The task was to determine the biaxial strain in the (0001) plane that brings the volume per atom of BaZrSi3O9 (P-6c2) to 14.717 Å³ within 0.040 Å³. I used PBE in Quantum ESPRESSO for this. Only the settings -4.5, -3, -1.5 and 0 % can be run, and no values in between.

The calculation at -3 %, the first of the series, gave 14.193 Å³.

It is known that stretching a crystal usually gives it more volume. As the value was too low, the next run used -1.5 %, and the result was 14.448 Å³.

A linear estimate from the last two runs places the target at about +0.1 %. I ran the nearest available setting, 0 %, and obtained 14.706 Å³.

With this result the target is met within the tolerance, after three runs.

Below is a table of all the runs mentioned, kept in their original order.

<table>
<tr><th>strain (%)</th><th>volume per atom (Å³)</th></tr>
<tr><td>-3</td><td>14.193</td></tr>
<tr><td>-1.5</td><td>14.448</td></tr>
<tr><td>0</td><td>14.706</td></tr>
</table>